The question is which of 10 crystals of space group I-4m2 has a band gap of 4.4 eV. A tolerance of 0.2 eV is allowed. Each candidate is calculated one at a time with MS2 in GPAW. All structures had been relaxed with PBE before this step.

The mean atomic mass is known for all candidates. The table gives it.

```
candidate    mean atomic mass (u)
GeBiSbSe4                   102.8
AlGa2SbAs2                   73.0
Be2HgTe2Se                   92.1
ZrHfSi2O8                    37.8
CsRb2KI2Br2                  94.6
ZrHfGe2O8                    45.2
GeBiSbS4                     75.9
Cd2HgTe2Se                  126.6
GeBiSbTe4                   130.5
SnBi2Te4                    149.6
```

Among crystals of space group I-4m2, a higher mean atomic mass mostly goes with a smaller band gap. Earlier results show this. We use it to pick the next candidate.

Cd2HgTe2Se is calculated first. Its band gap is 0.2 eV. The value is too low. We choose ZrHfGe2O8, whose mean atomic mass is lower, at 45.2 u. It returns 4.5 eV. This matches the target of 4.4 eV. The crystal sought is found after two runs.